I looked for one of 16 crystals of space group C2/m with a band gap of 0.84 eV within 0.20 eV, calculating the candidates one by one with PBE+D3(BJ) in the unnamed plane-wave code. For each candidate, the volume per atom is known from earlier work, and I've listed it below.

| candidate | volume per atom (Å³) |
|---|---|
| CdH4C4N2Cl2 | 12.9 |
| TiO2 | 11.4 |
| Ga2O3 | 10.8 |
| Cs | 120.9 |
| WS2 | 17.4 |
| Sb | 28.3 |
| I | 39.9 |
| SiO2 | 9.6 |
| Hg | 25.4 |
| HgH4C4N2Cl2 | 13.4 |
| NiO2 | 10.2 |
| HgC2S2N2 | 19.9 |
| MoS2 | 18.3 |
| Na | 34.0 |
| H3C2 | 9.3 |
| PbS | 26.1 |

Past results for crystals of space group C2/m show the volume per atom and band gap moving in opposite directions for the most part, with a larger volume per atom generally meaning a smaller band gap. That shaped the order of the search.

The search began with SiO2, giving 6.15 eV. With the result too high, I turned to Cs, which has a larger volume per atom (120.9 Å³), and obtained 0.00 eV. That is too low, so the next candidate had a smaller volume per atom: I, at 39.9 Å³. It gave 0.00 eV. Being below the target, this pointed towards a smaller volume per atom, so I took Sb next, with a volume per atom of 28.3 Å³, and got 0.00 eV. Too low, so I moved to a crystal with a smaller volume per atom, namely WS2 (17.4 Å³), which gave 0.94 eV. So this is the crystal in question, and the search ended after five runs.